# Searching crystals of four elements for a target minimum direct gap

Which of these 12 crystals of four elements has a minimum direct gap of 1.58 eV, within 0.06 eV? We find out by running r2SCAN+rVV10 in VASP on one candidate at a time. We take the crystal structures as relaxed beforehand with r2SCAN+D3(BJ), and compute everything here on top of them.

We start with what we have, the mean atomic mass of every candidate:

| candidate | mean atomic mass (u) |
|---|---|
| BiSbTe2Se (P2/m) | 133 |
| Al3B3PN5 (Cm) | 18 |
| Sc4Bi2Te8Se (Cm) | 113 |
| Ga3In5Se5S3 (Pm) | 80 |
| CuBiSCl2 (Cmcm) | 75 |
| W2Mo2Se5S3 (Cm) | 88 |
| In8Te4Se3S (P3m1) | 106 |
| Al4B4AsN7 (Pmm2) | 20 |
| ZrPtSe2S2 (Pm) | 85 |
| Hf2TeSe2S (Pm) | 112 |
| LiBiSCl2 (Cmcm) | 64 |
| Sc2CdSnO6 (P-3m1) | 42 |

For crystals of four elements, earlier results tell us something useful: when the mean atomic mass is higher, the minimum direct gap is mostly smaller. So we let the mean atomic mass steer the search.

The first candidate is Sc2CdSnO6, which gives 0.78 eV.

Since we're below the target, we try Al3B3PN5, with its lower mean atomic mass of 18 u. It gives 1.98 eV.

A straight line through the last two results aims at a mean atomic mass near 26 u. So we run Al4B4AsN7, whose mean atomic mass of 20 u is the closest left, and get 1.56 eV.

That matches what we want, so this crystal is our answer.